Which of 9 crystals that contain nitrogen has a mean nearest-neighbour distance of 2.25 Å, within 0.02 Å? The mean nearest-neighbour distance is calculated with PBEsol in VASP 6.6.1, one candidate at a time. The mean atomic mass of every candidate is known beforehand:

| candidate | mean atomic mass (u) |
|---|---|
| Nb4C3N2 (C2/m) | 48.41 |
| La3Al3N2O6 (Cm) | 44.41 |
| Ti2NbVN4 (R3m) | 36.95 |
| AlIn4N5 (C2/m) | 55.63 |
| B3As2N (P3m1) | 32.71 |
| BaSrNCl (R3m) | 68.60 |
| Al4N3F3 (C2) | 20.69 |
| B8PN7 (Pm) | 13.47 |
| Ta2NbV3N6 (P31m) | 57.64 |

The search relies on a trend seen in earlier results for crystals that contain nitrogen. Those with a higher mean atomic mass mostly have a larger mean nearest-neighbour distance.

B8PN7 is calculated first. The result is 1.58 Å.

Too low. The search moves to a higher mean atomic mass and takes Ta2NbV3N6 (57.64 u). Its result is 1.89 Å.

The value lies below the target, so the next candidate needs a higher mean atomic mass. BaSrNCl, with 68.60 u, gives 2.77 Å.

No match was found. Judging by the results so far and the rule behind the search, the mean atomic mass of the wanted crystal should lie between 57.64 u and 68.60 u. No candidate left to try has a mean atomic mass in that interval. The closest was Ta2NbV3N6, at 1.89 Å.